A search was made for the pressure that brought the maximum zone-centre phonon frequency without LO shift of LaAgO2 (R-3m) to 646.0 cm⁻¹, within 3.0 cm⁻¹, using calculations with PBEsol in VASP. Runs were possible only at the following settings: 0, 2.5, 5 and 10 GPa.

A first calculation was carried out at 0 GPa and gave 580.4 cm⁻¹.

Since the first run already lay at an end of the range and fell below the target, the remaining choices lay on a single side. The search moved to 2.5 GPa, where the result was 597.7 cm⁻¹.

A straight line through the last two results reached the target at about 9.5 GPa. The nearest available setting was 10 GPa, which gave 643.9 cm⁻¹.

This value satisfied the tolerance set for the target, and the search finished after three runs in total.

The runs described above are listed below in the order in which they were made.

```
pressure (GPa)  max. phonon at Γ, no LO shift (cm⁻¹)
0                                              580.4
2.5                                            597.7
10                                             643.9
```